# Mean nearest-neighbour distance among crystals of space group R-3 that contain oxygen

Which of 10 crystals of space group R-3 that contain oxygen has a mean nearest-neighbour distance of 1.90 Å, within 0.02 Å? Candidates are calculated one after another with PET-OMat-S in UPET. The table lists the candidates with their known mean atomic masses.

<table>
<tr><th>candidate</th><th>mean atomic mass (u)</th></tr>
<tr><td>Li2IrMoO6</td><td>39.8</td></tr>
<tr><td>Li8SnO6</td><td>18.0</td></tr>
<tr><td>KAlC2O6</td><td>18.6</td></tr>
<tr><td>TiNiO3</td><td>30.9</td></tr>
<tr><td>RbAlC2O6</td><td>23.2</td></tr>
<tr><td>CaSnO3</td><td>41.4</td></tr>
<tr><td>LiCuPO4</td><td>23.6</td></tr>
<tr><td>Mn3TeO6</td><td>38.8</td></tr>
<tr><td>Li2TaVO6</td><td>34.2</td></tr>
<tr><td>CsAlC2O6</td><td>28.0</td></tr>
</table>

In earlier results for crystals of space group R-3 that contain oxygen, crystals whose mean atomic mass is higher mostly had a larger mean nearest-neighbour distance. The search follows this rule within the family.

The first candidate is CsAlC2O6, with a mean nearest-neighbour distance of 1.54 Å. The value is below the target. A candidate with a higher mean atomic mass, CaSnO3 at 41.4 u, gives 2.13 Å. On a straight line through the previous two results, the target falls at a mean atomic mass of about 36.2 u. Next is Li2TaVO6 (34.2 u), giving 1.93 Å. Linear estimate: a mean atomic mass near 33.1 u. The closest remaining candidate is TiNiO3, at 30.9 u, with a result of 1.91 Å. With this result, the crystal sought has been found, and the search stops after four runs.